My question here is simple: what strain along [0001] under uniaxial stress brings the density of Sc3AlO6 (R3) to 3.968 g/cm³, give or take 0.005 g/cm³? To find out, I ran rigid-ion Morse calculations in LAMMPS. I could only run the calculations at -3, -1.5, 0, +1.5 and +3 %, so the answer has to come from those settings.

I started at 0 % and got 3.929 g/cm³. So far the value was too low. It is well established that stretching a crystal usually lowers its density, so the next setting to try was -3 %, and it gave 3.983 g/cm³.

The linear estimate from the last two runs is about -2.2 %. The nearest setting I can use is -1.5 %, which gives 3.956 g/cm³. Neither -3 % nor -1.5 % comes close enough, even though these neighbouring settings bracket the target of 3.968 g/cm³. Of the two, -1.5 % gets nearer, with 3.956 g/cm³. Drawing a straight line between their results, I estimate the target would be reached at about -2.2 %.